## Searching crystals that contain titanium for a target volume per atom

This section describes a search over 15 crystals that contain titanium. The target is a volume per atom of 25.9 Å³, with a tolerance of 0.7 Å³, and each volume per atom is computed with PBE in VASP, one candidate at a time.

Below are the candidates together with their known mean atomic mass.

| candidate | structure | mean atomic mass (u) |
|---|---|---|
| TiSn2 | P6/mmm | 95.1 |
| TiGe4 | Pm-3m | 67.7 |
| Ti2PtTe2 | P6mm | 109.2 |
| TiB2 | Immm | 23.2 |
| Ti2Ru | P-6m2 | 65.6 |
| Mg3TiN3 | P6_3/mmc | 23.3 |
| Ti2Si3 | P-3m1 | 36.0 |
| Ti2W3 | R-3m | 129.5 |
| ZrTi2B3 | P-6m2 | 36.6 |
| MgTi2N3 | P4/mmm | 27.0 |
| Mg4TiN | F-43m | 26.5 |
| TiBH | P6/mmm | 19.9 |
| TiPdSe4 | P-6m2 | 78.4 |
| Ti5W | P4/mmm | 70.5 |
| TiPb2 | P6/mmm | 154.1 |

In crystals that contain titanium, as earlier results show, the volume per atom is mostly larger when the mean atomic mass is higher. This served as our guide in the search.

The first candidate is MgTi2N3, and its volume per atom comes out as 9.5 Å³.

The last result falls short, so we go to Ti2W3, where the mean atomic mass is higher (129.5 u). The calculation gives 16.1 Å³.

The result is below the target. We therefore pick TiPb2, whose mean atomic mass is higher at 154.1 u, and obtain 25.9 Å³.

This crystal is the one the search was after. Finding it took three runs in total.